### Strain along [100] under uniaxial stress as a control on the density of PbSe (Cmcm)

The aim here is to find the strain along [100] under uniaxial stress at which PbSe (Cmcm) attains a density of 8.18 g/cm³, to within 0.01 g/cm³. The density is computed with rev-vdW-DF2 in Quantum ESPRESSO 7.5. It should be kept in mind that the calculations were restricted to -1.2, 0, +1.2 and +2.4 %.

A first calculation at +1.2 % gives a value of 8.23 g/cm³.
The current value is too high, and the physics offers a clear guide here: stretching a crystal usually lowers its density. Following this, the search turns to +2.4 %, where the value is 8.19 g/cm³.
That result is close enough to the target, so no further runs are needed. In total the search took two runs.